**Looking among crystals that contain germanium for one with a given density**

The question is which of 14 crystals that contain germanium has a density of 5.443 g/cm³, within 0.100 g/cm³. The density is calculated for one candidate at a time with rev-vdW-DF2 in VASP. The mean atomic mass, known beforehand for all candidates, is given in the table below.

| candidate | structure | mean atomic mass (u) |
|---|---|---|
| GeSn3O6 | R3 | 52.48 |
| ScGeSbS4 | R3m | 52.51 |
| GaGeBiTe4 | R3m | 123.10 |
| Mo3Ge2Sn2C3 | P3m1 | 70.66 |
| SiGeSn2 | Pm | 84.53 |
| CaGeCS | Pmm2 | 39.19 |
| Ge4Se3S | P2_1 | 69.94 |
| Ga4GeTe7 | P-3m1 | 103.73 |
| ZnGe2SnTe5 | P3m1 | 107.48 |
| Ge4TeSeS2 | Cm | 70.15 |
| InGe2SbTe5 | P3m1 | 113.32 |
| Mn2Ge2O5 | P-3m1 | 37.24 |
| MgGeSn4O6 | P4mm | 55.65 |
| GeSnCl2O2 | P4mm | 49.04 |

For crystals that contain germanium, earlier results show that the density is mostly higher where the mean atomic mass is higher, so the search follows that trend.

Starting with GeSn3O6, the calculation gives 5.296 g/cm³. As the result lies below the target, the search continues with MgGeSn4O6, where the mean atomic mass is higher at 55.65 u, and obtains 5.461 g/cm³. Since this meets the target value 5.443 g/cm³, the search is finished.